The task is to find the biaxial strain in the (001) plane that gives ReO3 (ReO3 type) a density of 7.5 g/cm³. The result may differ from the target by 0.1 g/cm³. Each run uses PET-OMat-S in UPET. Calculations are available only at -2.4, -1.2, 0, +1.2 and +2.4 %.

We begin with a run at 0 %. This gives 7.1 g/cm³.
At this point the value is too low. The relevant fact is that stretching a crystal usually lowers its density. This points to -2.4 % as the next setting. The run gives 7.5 g/cm³.
The result falls inside the tolerance. The search is complete.